Transverse speed of sound across crystals of space group Fm-3m: a screening study

Among 12 crystals of space group Fm-3m, the search is for one with a transverse speed of sound of 3.2 km/s within 0.1 km/s, using MACE-MPA-0 calculations in MACE, one candidate at a time.

The table below lists the mean atomic mass, already known, for each candidate.

```
candidate  mean atomic mass (u)
NaScZr2O6                  34.6
Ba2ZrHfO6                  64.0
Ba2LiBrO6                  45.7
NaSr2BrO6                  37.4
Ba2BiPO6                   61.1
K2TaBiO6                   56.4
SrTi2PbO6                  48.7
K2TaRuO6                   45.6
Ba2NbRuO6                  56.5
SrTi2SnO6                  39.8
CaLaTi2O6                  37.1
Cs2MoCl6                   63.8
```

For crystals of space group Fm-3m, earlier results point to a link: a higher mean atomic mass usually comes with a lower transverse speed of sound. The search uses this as a guide.

1. First in line is K2TaRuO6, whose transverse speed of sound is 3.8 km/s.
2. The value lies above the target, so the search turns to a higher mean atomic mass and takes K2TaBiO6, at 56.4 u. This gives 3.6 km/s.
3. Too high. Next comes Cs2MoCl6, whose mean atomic mass is higher, at 63.8 u, and its result is 1.1 km/s.
4. From a linear estimate through the last two results, the target lies near a mean atomic mass of 57.6 u. The closest remaining candidate is Ba2NbRuO6, at 56.5 u, which gives 3.1 km/s.

Here the search stops, since this crystal meets the target within the tolerance.